Target: a longitudinal speed of sound of 5.05 km/s within 0.08 km/s, among 10 crystals that contain arsenic. Each candidate is calculated in turn with optB88-vdW in CP2K. Below are the mean nearest-neighbour distances of all candidates, as calculated earlier.

```
candidate   structure  mean nearest-neighbour distance (Å)
GaAlAs2         P-4m2                                2.487
TaAs          WC type                                2.640
AlInAsP          P3m1                                2.504
AlIn2Sb2As      I-4m2                                2.713
TaAs           I4_1md                                2.632
In2SbAs           R3m                                2.743
Al3As2P         I-4m2                                2.439
CdGeAs2         I-42d                                2.549
NbAs           I4_1md                                2.644
AlGa2As2P       I-4m2                                2.443
```

In earlier results for crystals that contain arsenic, mean nearest-neighbour distances and longitudinal speeds of sound mostly move in opposite directions: a larger mean nearest-neighbour distance usually means a lower longitudinal speed of sound. This guides the choice.

1. For In2SbAs, the first candidate, longitudinal speed of sound is 3.56 km/s.
2. Below the target, so a smaller mean nearest-neighbour distance is tried next. CdGeAs2, at 2.549 Å, gives 4.03 km/s.
3. Since the result falls short, the next pick has a smaller mean nearest-neighbour distance: Al3As2P at 2.439 Å, yielding 6.41 km/s.
4. Linear estimate for mean nearest-neighbour distance: about 2.502 Å. Next AlInAsP, the nearest remaining at 2.504 Å: 5.09 km/s.

Match found after four runs: this crystal meets 5.05 km/s within tolerance.